## Search among films with (10-10) faces for a wanted ionisation energy

Among 13 films with (10-10) faces, we looked for a crystal with an ionisation energy of 5.827 eV, within 0.080 eV. Each candidate was calculated separately with r2SCAN in VASP. For each candidate, the band gap was available from previous calculations. These values are listed here.

<table>
<tr><th>candidate</th><th>crystal structure</th><th>film</th><th>band gap (eV)</th></tr>
<tr><td>Li2SnF6(10-10)</td><td>P-31m</td><td>17.5 Å</td><td>6.38</td></tr>
<tr><td>Mg3Zn2CdTe6(10-10)</td><td>P31m</td><td>13.4 Å</td><td>2.45</td></tr>
<tr><td>ZrSiC2(10-10)</td><td>P6_3mc</td><td>5.7 Å</td><td>0.17</td></tr>
<tr><td>AlInCu2O4(10-10)</td><td>P-3m1</td><td>10.6 Å</td><td>0.68</td></tr>
<tr><td>SiGe(10-10)</td><td>P6_3mc</td><td>13.6 Å, H-capped</td><td>0.83</td></tr>
<tr><td>YAuO2(10-10)</td><td>P6_3/mmc</td><td>15.3 Å</td><td>2.96</td></tr>
<tr><td>NaLaTe2(10-10)</td><td>R-3m</td><td>7.9 Å</td><td>1.90</td></tr>
<tr><td>HgTe(10-10)</td><td>wurtzite</td><td>12.0 Å</td><td>0.62</td></tr>
<tr><td>CsCdBr3(10-10)</td><td>P6_3/mmc</td><td>19.8 Å</td><td>3.66</td></tr>
<tr><td>GaAs(10-10)</td><td>wurtzite</td><td>10.3 Å</td><td>1.35</td></tr>
<tr><td>CsCaBr3(10-10)</td><td>P6_3/mmc</td><td>20.0 Å</td><td>4.88</td></tr>
<tr><td>MgO(10-10)</td><td>wurtzite</td><td>5.7 Å</td><td>3.55</td></tr>
<tr><td>AlAs(10-10)</td><td>wurtzite</td><td>14.0 Å</td><td>1.83</td></tr>
</table>

The choice of the next candidate followed earlier results for films with (10-10) faces, in which a larger band gap was mostly accompanied by a higher ionisation energy.

1. First, AlInCu2O4(10-10) was calculated, giving an ionisation energy of 4.886 eV.
2. With the result too low, we chose NaLaTe2(10-10), whose band gap of 1.90 eV was larger. Its calculation gave 5.478 eV.
3. A straight line through the last two results put the target at a band gap of about 2.62 eV. Of the candidates left, Mg3Zn2CdTe6(10-10) came nearest, at 2.45 eV, and it gave 5.840 eV.

That result matched 5.827 eV within the tolerance, so the search stopped after three runs.